**Lattice parameter a of TaVN2 (P4/mmm) as a function of pressure**

At which pressure does TaVN2 (P4/mmm) reach a lattice parameter a of 2.998 Å, within 0.001 Å? This is determined by calculations with PBEsol in VASP. No runs are provided outside the set 0, 2.5, 5 and 10 GPa.

The first run, at 0 GPa, gives 3.012 Å. Value so far: too high. Physically, pressure usually shortens the lattice parameters. The search therefore moves to 2.5 GPa, with the result 3.004 Å.

From the last two points, a straight line predicts the target at about 4.4 GPa. Running at 5 GPa, the nearest available value, gives 2.997 Å. The result matches 2.998 Å within the tolerance. The search ends after three runs.

Table of runs, in the order performed:

```
pressure (GPa),a (Å)
0,3.012
2.5,3.004
5,2.997
```